**Selecting crystals of space group Pm that contain oxygen by their band gap**

Calculations with WC in GPAW were used to find which of 10 crystals of space group Pm that contain oxygen has a band gap of 1.5 eV, within 0.1 eV. We calculated one candidate at a time. All structures were first relaxed with r2SCAN, a method other than the one used here.

The mean atomic mass of each candidate is already known and is listed below.

\begin{tabular}{lr}
\hline
candidate & mean atomic mass (u) \\
\hline
Mg2ZnCdTeSO2 & 52 \\
Hf2SiPbO8 & 60 \\
TaNbO5 & 51 \\
Nb2VPO10 & 31 \\
TaNb2AsO10 & 43 \\
Mg2ZnCdS2O2 & 40 \\
Nb2VSbO10 & 37 \\
Ti2WSiO8 & 36 \\
Hf2TiSiO8 & 47 \\
Ti2SnPb3O9 & 65 \\
\hline
\end{tabular}

Among crystals of space group Pm that contain oxygen, a higher mean atomic mass mostly goes with a larger band gap, according to earlier results. We use this to guide the search.

The first calculation, for Mg2ZnCdS2O2, gave 1.2 eV. Since the value was below the target, we chose a crystal with a higher mean atomic mass. The choice was TaNb2AsO10, at 43 u, which gave 1.5 eV. It is therefore the crystal that was looked for. The search required two runs.